Candidates among crystals with the wurtzite structure for a wanted minimum direct gap

The target was a minimum direct gap of 3.42 eV, within 0.10 eV. The candidates were 12 crystals with the wurtzite structure. I calculated one at a time, with r2SCAN+D3(BJ) in GPAW.

Below is what earlier calculations give for the volume per atom of each candidate.

```
candidate  volume per atom (Å³)
LiF                       9.812
CdS                      24.970
CdSe                     28.296
GaN                      11.594
InAs                     27.939
InP                      25.313
AlAs                     22.648
MgO                      11.680
MgSe                     25.905
ZnSe                     22.205
MgTe                     33.197
GeC                      11.840
```

I chose by volume per atom. In earlier results for crystals with the wurtzite structure, crystals with a larger volume per atom mostly have a smaller minimum direct gap.

1. CdSe came first, with a result of 1.12 eV.
2. That falls short. A crystal with a smaller volume per atom should help, so I ran ZnSe, whose volume per atom is 22.205 Å³. It gave 2.03 eV.
3. A linear estimate from the last two results points to a volume per atom near 12.901 Å³. The closest remaining candidate is GeC (11.840 Å³). The result was 3.37 eV.

This one fits, so I stopped here.